I tried to identify which of 8 crystals of space group C2/m has a minimum direct gap matching 4.0 eV within 0.1 eV. For this I ran WC calculations in FLEUR, one candidate at a time. The crystal structures used here had already been relaxed with r2SCAN.

I started from the known mean atomic mass of the candidates, listed below.

| candidate | mean atomic mass (u) |
|---|---|
| Sc5InN6 | 35 |
| ScInN2 | 47 |
| Si3SnO8 | 28 |
| SiGe3O8 | 31 |
| Sc2AlIn2N5 | 42 |
| In2O3 | 56 |
| YAlN2 | 36 |
| Si3GeO8 | 24 |

I chose the next candidate based on earlier results for crystals of space group C2/m, where a higher mean atomic mass usually comes with a smaller minimum direct gap.

My first calculation was for In2O3, with a result of 0.9 eV. To bring the result up, I went to SiGe3O8, which has a lower mean atomic mass (31 u). Its result was 2.3 eV. The value was too low. I therefore picked Si3GeO8, with a lower mean atomic mass of 24 u, and got 4.0 eV. I took this crystal as the answer, having made three runs.